### Which of the crystals that contain sulfur has the wanted band gap?

The question is which of 11 crystals that contain sulfur has a band gap of 0.49 eV, within 0.08 eV. It is answered by calculating the band gap of the candidates one by one, with PBE+D3 in GPAW. For the relaxation of the crystal structures, which was done before these calculations, PBE had been used. For all candidates, the mean atomic mass is known in advance. It is given in the table below.

| candidate | mean atomic mass (u) |
|---|---|
| Cs2Zn3SN2 (P6/mmm) | 65 |
| Bi4TeSO4 (P4/mmm) | 106 |
| Sn2TeS3 (Ima2) | 77 |
| Zn2SeS (Pmc2_1) | 60 |
| GaIn3S6 (R3) | 61 |
| CuBiS2 (Pnma) | 84 |
| ZnS (wurtzite) | 49 |
| Mg4TeSeS2 (P3m1) | 46 |
| Hg4Te2SeS (Pm) | 146 |
| Cs2CdAu4S4 (Ibam) | 118 |
| LuAuSeS (R3m) | 121 |

In earlier results for crystals that contain sulfur, crystals with a higher mean atomic mass mostly showed a smaller band gap. Candidates are therefore picked with this trend in mind.

A value of 1.56 eV is obtained for Zn2SeS, the first candidate.

The result lies above the target. For this reason Bi4TeSO4 is taken next, as its mean atomic mass is higher (106 u). A value of 0.00 eV is obtained.

From the last two results, a straight line suggests a mean atomic mass of about 92 u. The candidate closest to this is CuBiS2, with 84 u, and a value of 0.51 eV is found.

The crystal that was sought has thus been found.